## The pressure that brings CoNiPt2Si2 (R3m) to a chosen mean nearest-neighbour distance

The goal is to find the pressure at which the mean nearest-neighbour distance of CoNiPt2Si2 (R3m) comes to 2.2672 Å, give or take 0.0030 Å. The tool for this is r2SCAN, run in VASP. The calculations could be run only at 0, 5, 10 and 20 GPa.

A first run at 0 GPa returns 2.2868 Å. The result is too high. Basic physics says that pressure usually brings the atoms closer together. This makes 10 GPa the sensible next setting. It returns 2.2514 Å. Following a straight line through the last two points leads to about 5.5 GPa. The nearest setting on offer is 5 GPa, and it yields 2.2683 Å. That is within the tolerance, so the search ends here.